# Searching crystals of space group Pnma for a target band gap on the k-point mesh

The question is which of 15 crystals of space group Pnma has a band gap on the k-point mesh of 1.96 eV, within 0.10 eV. We calculate the band gap on the k-point mesh one candidate at a time with PBE+U in VASP 6.6.1. Gaps under 0.1 eV are given as zero.

The mean atomic mass of each candidate is already known and is listed below.

```
candidate,mean atomic mass (u)
VCdAgO4,48
EuPtSb,156
MnFeCO4,27
ErNiO3,55
Na2VO3,24
EuHo2O4,78
GdAlAu,127
NaMnCuO2,35
CrBeCoO4,26
DyVO3,52
EuHfSe2S,104
GdZnRh,109
MnSeO4,33
GdPt2Si,144
CsCrSiO4,40
```

Among crystals of space group Pnma, those with a higher mean atomic mass mostly have a smaller band gap on the k-point mesh, judging by earlier results. That shapes which candidate we try. The first candidate is MnFeCO4, and its band gap on the k-point mesh comes out at 2.42 eV. That is too high, so we move to a crystal with a higher mean atomic mass: VCdAgO4, at 48 u. It gives 1.85 eV. A straight line through the last two results puts the target at a mean atomic mass of about 44 u. Of the crystals left, CsCrSiO4 comes nearest, at 40 u, and it gives 1.46 eV. CsCrSiO4 moved us further from the target, contrary to the rule of thumb. So mean atomic mass alone does not decide it, and we continue. We fell short, so the next pick has a lower mean atomic mass. That is MnSeO4, with 33 u, giving 1.89 eV. That matches the target of 1.96 eV, and the search ends with this crystal.